### Finding a target density among crystals of space group P-62m

The task is to find a crystal with a density of 7.8 g/cm³, within 0.2 g/cm³. There are 12 crystals of space group P-62m to choose from. We calculate them one by one with SevenNet-l3i5 in SevenNet. For each candidate we already know the mean atomic mass:

```
candidate   mean atomic mass (u)
YGaSi                       62.2
ZrCuP                       61.9
YAlCu                       59.8
FePtSb                     124.2
Mg4AsBr5                    57.2
Zr3Cu4Si2                   64.9
MnFeAs                      61.9
Mg4AsI5                     80.7
Mg4AsCl5                    34.9
Sc6NiTe2                    64.8
ZrHfMn2Si2                  72.6
BaNaP                       63.8
```

We choose the next candidate with a rule from earlier results. For crystals of space group P-62m, the density is mostly higher when the mean atomic mass is higher.

1. We begin with Zr3Cu4Si2 and obtain 6.9 g/cm³.
2. The value is below the target. Next comes ZrHfMn2Si2, whose mean atomic mass is higher at 72.6 u. The result is 7.9 g/cm³.

This crystal meets the target of 7.8 g/cm³. The search ends after two runs.